A target minimum direct gap for MgO (rock salt) and the biaxial strain in the (001) plane that yields it

Which biaxial strain in the (001) plane gives MgO (rock salt) a minimum direct gap of 4.764 eV? A result within 0.008 eV counts as a hit. Runs are made with PBE in Elk. Structure relaxation was done separately, with PBEsol. The calculations can be done only at -1.5, -1, -0.5 and 0 %.

The first run is at 0 %. It gives 4.711 eV.

The first run sits at one end of the available settings. Its value is too low. Settings on one side remain to be tried. Next comes -1 %, with a result of 4.821 eV.

The last two runs give a linear estimate of about -0.48 %. The nearest available setting is -0.5 %. There we get 4.766 eV.

The value lies within the tolerance. We stop after three runs.